This search covers 11 crystals that contain caesium. The target is a band gap of 6.81 eV, within 0.08 eV, and each candidate gets its own r2SCAN0 run in VASP. The relaxed structures come from PBEsol. For all candidates, the mean atomic mass is known in advance:

\begin{tabular}{lrr}
\hline
candidate & structure & mean atomic mass (u) \\
\hline
CsPbBrCl2 & Pmn2\_1 & 98 \\
CsRbBr2 & P4/mmm & 95 \\
CsCdF3 & cubic perovskite & 60 \\
CsBr & rock salt & 106 \\
CsSrF3 & cubic perovskite & 56 \\
CsReO4 & I4\_1/amd & 64 \\
Cs2CdHgBr6 & P-3m1 & 106 \\
CsCdBr3 & P6\_3/mmc & 97 \\
Cs4Pb4Br11Cl & Pm & 114 \\
CsRb3Br4 & Pm-3m & 89 \\
Cs4Pb4BrCl11 & Pm & 92 \\
\hline
\end{tabular}

Earlier results show a trend for crystals that contain caesium. A higher mean atomic mass usually comes with a smaller band gap. We choose candidates with this in mind. The first candidate is Cs2CdHgBr6. Its band gap comes out as 4.00 eV. This is too low, so we pick a crystal with a lower mean atomic mass: CsReO4, at 64 u. It gives 6.78 eV. This is the crystal we wanted. We stop here.